This example asks at which biaxial strain in the (110) plane the mean nearest-neighbour distance of AlAs (zinc blende) equals 2.457 Å, to within 0.001 Å. We answer it by calculations in VASP 6.6.1 with r2SCAN+D3(BJ). Calculations are available only at the following settings: -0.75, 0, +0.75 and +1.5 %.

The search begins at 0 %, where the result is 2.447 Å. The value so far is too low. Since stretching a crystal usually moves its atoms apart, the next setting should lie on the side this indicates, so we try +0.75 %. It gives 2.452 Å.

A linear estimate from the last two runs puts the target at about +1.50 %. The nearest setting we can use is +1.5 %, and it gives 2.457 Å. That is close enough to 2.457 Å, and the search stops after three runs.